This search goes through 14 crystals that contain titanium until one reaches an effective hole mass of 0.558 mₑ within 0.060 mₑ. Calculations use r2SCAN+D3(BJ) in the unnamed plane-wave code, one candidate at a time. Previous calculations provide the band gap of every candidate, as listed below.

| candidate | band gap (eV) |
|---|---|
| ZrTiZn2O6 (C2/m) | 2.66 |
| TiZnO3 (C2/m) | 2.32 |
| TiSiO4 (Cmmm) | 1.50 |
| TiCd2SiO6 (Fm-3m) | 1.19 |
| ZrHfTi2S8 (P-1) | 0.55 |
| ZrTiSe2S4 (Pm) | 0.61 |
| KTi2BiO6 (C2/m) | 2.83 |
| ZrTiSe2S2 (P3m1) | 0.33 |
| TiPtSe2S2 (Pm) | 0.66 |
| ZrHf2TiO8 (R3m) | 2.35 |
| TiSn2SeS5 (P3m1) | 0.42 |
| Na2La2Ti3O10 (I4/mmm) | 2.59 |
| Zr3TiSe4S4 (Cm) | 0.51 |
| MgTiO3 (R3c) | 3.90 |

Earlier results for crystals that contain titanium show that those with a larger band gap mostly have a larger effective hole mass. This guides the choice of the next candidate. Starting with ZrHf2TiO8, we obtain an effective hole mass of 0.745 mₑ. Above the target, so the search turns to a smaller band gap. TiZnO3, at 2.32 eV, yields 0.866 mₑ. TiZnO3 goes against the rule of thumb: its result is further from the target, so other factors besides the band gap matter. Since the value is too high, we choose TiSiO4, whose band gap is smaller at 1.50 eV. The result is 1.735 mₑ. The result for TiSiO4 moved away from the target, against the rule of thumb, so the band gap is not all that counts. Since the value is too high, we choose ZrTiSe2S2, whose band gap is smaller at 0.33 eV. The result is 0.202 mₑ. A linear estimate from the last two results points to a band gap near 0.60 eV. The closest remaining candidate is ZrTiSe2S4, at 0.61 eV, with a result of 0.501 mₑ. This crystal matches the target of 0.558 mₑ, and the search ends after five runs.